At what biaxial strain in the (001) plane is the density of TiNb2Mo5 (Cm) equal to 9.14 g/cm³, within 0.01 g/cm³? We settle this with MACE-MPA-0 calculations in MACE. Keep in mind that the runs are limited to -2.4, -1.6, -0.8 and 0 %.

A first run at -1.6 % comes out at 9.21 g/cm³. The current value is too high. From physics, stretching a crystal usually lowers its density, so the search moves on to -0.8 %. The result is 9.14 g/cm³. This lands close enough to 9.14 g/cm³, and we stop.